**Searching among crystals of space group Pmm2 for a given maximum zone-centre phonon frequency without LO shift**

The problem is to find which of 16 crystals of space group Pmm2 has a maximum zone-centre phonon frequency without LO shift of 190 cm⁻¹, within 20 cm⁻¹. The maximum zone-centre phonon frequency without LO shift is calculated with PBE in the unnamed plane-wave code, for one candidate at a time.

We have at our disposal the mean atomic mass of each candidate, listed in the table below.

| candidate | mean atomic mass (u) |
|---|---|
| BaSrHf2O6 | 68 |
| Si2GeC | 35 |
| ScIn5N6 | 59 |
| NbVN2 | 43 |
| LiZrNbAg | 75 |
| SrCaSn2O6 | 46 |
| TaNb3P4 | 73 |
| Al4SbAs2P | 51 |
| Pb4Te2SeS | 149 |
| Sr2HfTiO6 | 50 |
| Zn2Cd2TeSe3 | 90 |
| Li3Ag3Sn2 | 73 |
| SrTi2PbO6 | 49 |
| LiInTeO | 66 |
| BaSrZr2O6 | 50 |
| Zr2HfSiO8 | 43 |

The choice is guided by a tendency seen in earlier results for crystals of space group Pmm2: a higher mean atomic mass mostly goes with a lower maximum zone-centre phonon frequency without LO shift.

The search starts at Sr2HfTiO6, whose calculated maximum zone-centre phonon frequency without LO shift is 746 cm⁻¹. Since the value is too high, the next candidate should have a higher mean atomic mass. We choose Pb4Te2SeS (149 u), which gives 160 cm⁻¹. Too low a value calls for a lower mean atomic mass. The next candidate is Zn2Cd2TeSe3, at 90 u, and it yields 194 cm⁻¹. The value is within the tolerance of the target, and this crystal is the one sought.